We look for the biaxial strain in the (001) plane at which AlIn2Sb2As (F222) has a density of 6.832 g/cm³. A result within 0.030 g/cm³ of this counts as a match. All runs use PBEsol in VASP. Only the following settings are open to us for calculations: -3, -1.5, 0, +1.5 and +3 %. Any answer must come from one of these.

Our first calculation is at 0 %, and the result is 6.634 g/cm³. The value so far is too low. We know that stretching a crystal usually lowers its density, so the next setting should lie on the side this points to. We try −3 %, which gives 6.887 g/cm³. Since the target is between what we found at −3 % and at 0 %, we next run at −1.5 %, which sits between these settings. The result is 6.759 g/cm³. The search stops here with no match. A straight line between the results for −3 % and −1.5 % reaches 6.832 g/cm³ at about −2.4 %, but those two neighbouring settings are the nearest we can use, and neither result is within the tolerance. The closer one is −3 %, at 6.887 g/cm³.